Which of 11 crystals that contain tungsten has a maximum zone-centre phonon frequency without LO shift of 934.48 cm⁻¹? A deviation of up to 20.00 cm⁻¹ is accepted. The maximum zone-centre phonon frequency without LO shift is computed with MACE-MPA-0 in MACE, for one crystal after another.

Earlier calculations give the mean nearest-neighbour distance for every candidate. They are listed below.

| candidate | mean nearest-neighbour distance (Å) |
|---|---|
| TaWSi2Ge2 (P4mm) | 2.66 |
| Nb2WMo (Pmm2) | 2.77 |
| ZrW5N6 (C2/m) | 2.10 |
| NbWC (P4/nmm) | 2.13 |
| TaCuRh3W (R3m) | 2.55 |
| WSnO5 (I4mm) | 1.89 |
| WSiGe (Fmm2) | 2.62 |
| Cd2RhW (Heusler) | 2.84 |
| CrW2CN2 (Imm2) | 2.05 |
| WSnO4 (P4/mmm) | 2.18 |
| WSiC2 (P-4m2) | 1.93 |

The choice of candidates is guided by earlier results for crystals that contain tungsten. In these, the maximum zone-centre phonon frequency without LO shift is mostly lower when the mean nearest-neighbour distance is larger. The first candidate is ZrW5N6. Its maximum zone-centre phonon frequency without LO shift comes out as 654.09 cm⁻¹. The value is too low. WSnO5 is calculated next, because its mean nearest-neighbour distance of 1.89 Å is smaller. The result is 929.37 cm⁻¹. This is the crystal the search was looking for. It was found after two runs.